## Searching single layers for a target minimum direct gap

We now ask which of 10 single layers has a minimum direct gap of 2.601 eV, within 0.100 eV, calculating the minimum direct gap for one candidate at a time with PBE+D3 in CP2K. Earlier calculations provide the mean nearest-neighbour distance for each of the candidates, and we collect these values in the table that follows.

| candidate | mean nearest-neighbour distance (Å) |
|---|---|
| CdI2 | 3.028 |
| ZnSnBr6 | 2.650 |
| AlClO | 2.016 |
| Bi3AsTe4SeS | 2.905 |
| GeSe | 2.571 |
| Mg2ZnCl6 | 2.513 |
| CdBr2 | 2.811 |
| CdCl2 | 2.669 |
| BiSbS3 | 2.728 |
| BiSbTe2Se | 3.015 |

Earlier results for single layers show that those with a larger mean nearest-neighbour distance mostly have a smaller minimum direct gap, and this guides our choice among the candidates.

1. Beginning with Bi3AsTe4SeS, we find a minimum direct gap of 1.034 eV.
2. Since the value is too low, the search turns to a smaller mean nearest-neighbour distance, choosing ZnSnBr6 (2.650 Å). It gives 1.800 eV.
3. As the last result is too low, we pick Mg2ZnCl6, whose mean nearest-neighbour distance of 2.513 Å is smaller, and find 4.731 eV.
4. A linear estimate from the last two results places the target near a mean nearest-neighbour distance of 2.613 Å. Among those left, GeSe comes closest with 2.571 Å, and the calculation gives 2.542 eV.

With this result inside the tolerance, we have found the crystal we were looking for.